The question is at which pressure the density of Ca3Au8 (Im-3m) reaches 12.082 g/cm³, within 0.060 g/cm³. Calculations with MACE-MPA-0 in MACE 0.3.16 provide the answer. Only the settings 0, 1.5, 3, 4.5 and 6 GPa can be examined, as the runs are restricted to these values.

The first calculation, at 0 GPa, gives 10.979 g/cm³.

It is known that pressure raises the density. As the result so far was too low, the search continued with 1.5 GPa, yielding 11.365 g/cm³.

Drawing a straight line through the last two points suggests a setting of about 4.3 GPa. The calculation at 4.5 GPa, the nearest possible value, gives 11.904 g/cm³.

The straight line connecting the two latest results crosses the target at about 5.5 GPa, and the nearest available choice, 6 GPa, gives 12.116 g/cm³.

This lies within the tolerance, and the search ended there.